**The volume per atom across crystals that contain tin and the crystal closest to a target**

Which of these 11 crystals that contain tin has a volume per atom of 16.31 Å³, within 0.60 Å³? We calculate the volume per atom one candidate at a time with SevenNet-l3i5 in SevenNet. We already have the mean atomic mass of each candidate, shown below.

| candidate | structure | mean atomic mass (u) |
|---|---|---|
| HfSnO4 | I4_1md | 60.2 |
| TiSi2SnO8 | I-4m2 | 29.2 |
| Ge2SnTe3 | P-3m1 | 107.8 |
| ZnCdNiSn | P3m1 | 88.8 |
| TiCo2Sn | Heusler | 71.1 |
| SiGe2Sn | R3m | 73.0 |
| ZnCdSnO4 | Pmma | 51.5 |
| SiSn | rock salt | 73.4 |
| MgZnGeSnO6 | R3 | 37.7 |
| Sr2ZrSnO6 | P4/mcc | 48.1 |
| Ni2CuPdSn4 | P2/m | 95.3 |

For crystals that contain tin, earlier results point to a pattern: when the mean atomic mass is higher, the volume per atom is mostly larger as well. We choose candidates with that in mind. The first calculation, for HfSnO4, gives a volume per atom of 12.69 Å³. Too low, which points to a higher mean atomic mass. SiGe2Sn, at 73.0 u, gives 25.27 Å³. The linear estimate from the last two results is a mean atomic mass of about 63.9 u. Of those left, TiCo2Sn is nearest at 71.1 u: 14.12 Å³. After three runs, the picture is this: the rule points to a mean atomic mass somewhere from 71.1 u to 73.0 u, and we have no untried candidate inside that range. The nearest result came from TiCo2Sn, with 14.12 Å³.